# Searching among crystals with the spinel structure for a given minimum optical phonon frequency

Among 12 crystals with the spinel structure, which reaches a minimum optical phonon frequency of 126 cm⁻¹ to within 4 cm⁻¹? UPET 0.3.1 calculations with PET-OMat-S, one candidate at a time, will tell.

Table: bulk modulus of each candidate, from earlier calculations.

| candidate | bulk modulus (GPa) |
|---|---|
| Cr2NiSe4 | 75.53 |
| HfFe2O4 | 138.49 |
| Al2NiO4 | 186.29 |
| AlCd2O4 | 129.67 |
| ZnCr2Te4 | 51.43 |
| In2NiO4 | 136.76 |
| MnGa2O4 | 156.53 |
| Sc2FeSe4 | 60.87 |
| Rb2WO4 | 32.80 |
| TiNi2O4 | 178.39 |
| Cr2CdS4 | 77.38 |
| Co2NiTe4 | 86.02 |

The bulk modulus serves as a guide here, since earlier results for crystals with the spinel structure show that a higher bulk modulus mostly comes with a higher minimum optical phonon frequency. The calculation for ZnCr2Te4, the first candidate, yields 64 cm⁻¹. The result is below the target. We move to a higher bulk modulus and take In2NiO4 (136.76 GPa), which gives 75 cm⁻¹. Below the target. Next is Al2NiO4, whose bulk modulus is higher at 186.29 GPa, with a result of 188 cm⁻¹. A straight line through the last two results gives a target bulk modulus of about 159.11 GPa. MnGa2O4, at 156.53 GPa, is the closest one left and yields 127 cm⁻¹. This crystal matches the target value 126 cm⁻¹, so the search stops after four runs.